## Finding the biaxial strain in the (111) plane that gives V3Si (Pm-3n) a chosen density

We look for the biaxial strain in the (111) plane that gives V3Si (Pm-3n) a density of 5.787 g/cm³, within 0.009 g/cm³, using PBE calculations in GPAW. The available runs cover -3, -2, -1 and 0 % and nothing in between.

The search opens at 0 %, where the result is 5.744 g/cm³. So far the result is too low, and stretching a crystal usually lowers its density. That points the search toward -2 %, where the value becomes 5.856 g/cm³. A straight line through the last two runs reaches the target at about -0.8 %. The nearest available setting is -1 %, which gives 5.792 g/cm³. With the target reached within the tolerance, no further runs are needed. In total the search took three runs.